**The strain along [110] under uniaxial stress at which PbCl2 (fluorite) reaches a target transverse strain**

The task: find the strain along [110] under uniaxial stress at which PbCl2 (fluorite) has a transverse strain of −1.1 %, to within 0.1 %. We compute with PBEsol in VASP. Only -3, -1.5, +1.5 and +3 % are available as settings for the runs.

The search begins at +1.5 %, which gives −0.6 %.
The current result is too high. We use the fact that a crystal that is stretched in one direction usually shrinks across it and choose +3 % as the next setting. This run gives −1.1 %.
That is close enough to the target −1.1 %, and the search ends. It takes two runs in total.